## A search over crystals of four elements for a given minimum direct gap

Which of these 13 crystals of four elements has a minimum direct gap of 3.270 eV, within 0.100 eV? To find out, I calculate the minimum direct gap for one candidate at a time with G0W0@PBE in VASP 6.6.1. The relaxation of the structures was done separately, with PBE, before these calculations.

Below, each candidate is listed with its mean atomic mass, which was known beforehand.

<table>
<tr><th>candidate</th><th>structure</th><th>mean atomic mass (u)</th></tr>
<tr><td>Ca2TiSnO6</td><td>Pmm2</td><td>34.3</td></tr>
<tr><td>SrMoGeO6</td><td>P312</td><td>39.1</td></tr>
<tr><td>Y3BePS4</td><td>P-43m</td><td>48.3</td></tr>
<tr><td>CdHOF</td><td>P6_3mc</td><td>37.1</td></tr>
<tr><td>NaLiIr2O4</td><td>P2/m</td><td>59.8</td></tr>
<tr><td>GaInBN3</td><td>P3m1</td><td>39.6</td></tr>
<tr><td>Sr2AlSbO6</td><td>Fm-3m</td><td>42.0</td></tr>
<tr><td>Na2CaOF2</td><td>P4/mmm</td><td>23.3</td></tr>
<tr><td>ScGa2InO6</td><td>Cm</td><td>39.5</td></tr>
<tr><td>Sc2AlGaO6</td><td>R3</td><td>28.3</td></tr>
<tr><td>RbNaH2O2</td><td>Pm</td><td>23.7</td></tr>
<tr><td>CaZr2PbO6</td><td>P4/mmm</td><td>52.6</td></tr>
<tr><td>BaMgTeSe</td><td>R3m</td><td>92.1</td></tr>
</table>

The choice was guided by earlier results for crystals of four elements, where those with a higher mean atomic mass mostly had a smaller minimum direct gap. The first calculation, for SrMoGeO6, gave 3.574 eV. The result lies above the target. The next candidate was GaInBN3, with a higher mean atomic mass of 39.6 u, and it gave 1.526 eV. The result lies below the target. The next candidate was ScGa2InO6, with a lower mean atomic mass of 39.5 u, and it gave 3.323 eV. That matches the target of 3.270 eV within the tolerance, so this is the crystal I was looking for. It took three runs to find it.